This entry records a search for the thickness of a film with (110) faces that brings the band gap of HgSe (zinc blende) to 0.702 eV, with a tolerance of 0.040 eV. Each run uses TPSS in VASP. The geometries come from an earlier relaxation with PBE. Results can only be obtained for 4.4, 6.6, 8.9 and 11.1 Å.

Starting at 11.1 Å, the result is 0.405 eV.

With the first result too low at an end of the range, only one side of the settings was left to try. Setting 8.9 Å came next and yielded 0.678 eV. This lies within the tolerance, so the search ends here.